This entry searches 17 crystals that contain vanadium for a formation energy of -0.9014 eV/atom, within 0.0300 eV/atom. Each candidate is calculated in turn with PET-OMat-S in UPET 0.3.1.

Below is the mean nearest-neighbour distance for every candidate. These values were calculated earlier.

<table>
<tr><th>candidate</th><th>mean nearest-neighbour distance (Å)</th></tr>
<tr><td>V2SiGe (Pmmm)</td><td>2.5104</td></tr>
<tr><td>V4WCN4 (P3m1)</td><td>2.0866</td></tr>
<tr><td>Ti2V2PdSi3 (Pm)</td><td>2.4729</td></tr>
<tr><td>V2CN (P4/mmm)</td><td>2.0712</td></tr>
<tr><td>TaV2SiC2 (P3m1)</td><td>2.1650</td></tr>
<tr><td>VPt2 (Immm)</td><td>2.7047</td></tr>
<tr><td>V3Co4MoSi4 (P-43m)</td><td>2.3587</td></tr>
<tr><td>VWN2 (P6_3/mmc)</td><td>2.1045</td></tr>
<tr><td>VW2N3 (P-6)</td><td>2.0280</td></tr>
<tr><td>HfTi2VN4 (P2/m)</td><td>2.1377</td></tr>
<tr><td>HfV2WN2 (P4mm)</td><td>2.1199</td></tr>
<tr><td>Hf2V (P-3m1)</td><td>2.8221</td></tr>
<tr><td>VN (zinc blende)</td><td>1.9254</td></tr>
<tr><td>Li2VSe2 (I222)</td><td>2.5204</td></tr>
<tr><td>TiVSiGe (Pmmn)</td><td>2.5280</td></tr>
<tr><td>ZrVSiC (R3m)</td><td>2.2580</td></tr>
<tr><td>V3PtSi4 (Pm)</td><td>2.4389</td></tr>
</table>

Earlier results for crystals that contain vanadium show that a larger mean nearest-neighbour distance mostly goes with a higher formation energy. This guides the choice of candidates.

1. Starting with V3PtSi4 gives -0.3245 eV/atom.
2. This is too high. A crystal with a smaller mean nearest-neighbour distance is next: V2CN, with 2.0712 Å. It gives -0.7543 eV/atom.
3. A straight line through the last two results puts the target at a mean nearest-neighbour distance of about 1.9454 Å. Of the candidates left, VN comes nearest, with 1.9254 Å. It gives -0.8887 eV/atom.

That is close enough to -0.9014 eV/atom. This crystal is the one looked for.